The band gap should be 1.097 eV, within 0.200 eV. Candidates: 15 crystals that contain lanthanum, calculated in turn with HSE06 in the unnamed plane-wave code.

From earlier calculations, the volume per atom of each candidate is known:

```
candidate  structure  volume per atom (Å³)
La3Sb2S        P-3m1                 31.45
La3GaO         Pm-3m                 25.04
LaBiTeO2        I4mm                 21.11
La2SeNF         C2/m                 22.15
LaSc3InN5       Imm2                 13.08
La2TaNbS8         C2                 23.41
LaAs2         P2_1/c                 25.12
LaGe2       I4_1/amd                 23.95
LaYGa2O6         R32                 11.36
La3YO6            Cm                 15.64
La2CuAu       P4/mmm                 26.11
Ba2LaTaO6       C2/m                 16.09
LaAlGa         P-6m2                 24.65
LaZnAuSb2       P3m1                 27.92
LaBiO4          C2/c                 14.71
```

For crystals that contain lanthanum, earlier results link volume per atom and band gap: where the volume per atom is larger, the band gap is mostly smaller. This sets the order of the search.

Run 1, LaZnAuSb2: 0.198 eV. Too low. LaAs2, whose volume per atom is 25.12 Å³, is smaller in volume per atom and gives 0.443 eV. From the last two results on a straight line, the target lies at about 17.65 Å³ in volume per atom. The run on Ba2LaTaO6 (16.09 Å³) gives 5.120 eV. Drawing a straight line through the last two results gives about 23.86 Å³ for the volume per atom. Of those left, LaGe2 (23.95 Å³) is nearest: 0.000 eV. Linear estimate: target near volume per atom 22.27 Å³. La2SeNF, at 22.15 Å³, is closest among those left and gives 3.015 eV. A straight line through the last two results puts the target at a volume per atom of about 23.30 Å³. Nearest remaining: La2TaNbS8 (23.41 Å³), which gives 1.292 eV. The result is close enough to 1.097 eV, and the search ends with this crystal.